Problem: find the biaxial strain in the (001) plane for which the density of La3Sc2N5 (C2/m) equals 6.163 g/cm³ within a tolerance of 0.006 g/cm³. Calculations use MACE-MPA-0+D3(BJ) in MACE. Consider only 0, +0.5, +1 and +1.5 %, since runs at any other setting are not possible here.

Start with 0 %. The result is 6.282 g/cm³.
The value so far is too high. Since stretching a crystal usually lowers its density, the next setting is +0.5 %. It gives 6.241 g/cm³.
A straight line through the last two runs reaches the target at about +1.45 %. The nearest available setting is +1.5 %, which gives 6.159 g/cm³.
The result is within the tolerance of the target value, so no further run is needed. The search took three runs.

All runs are tabulated below in the order performed.

```
strain (%),density (g/cm³)
0,6.282
0.5,6.241
1.5,6.159
```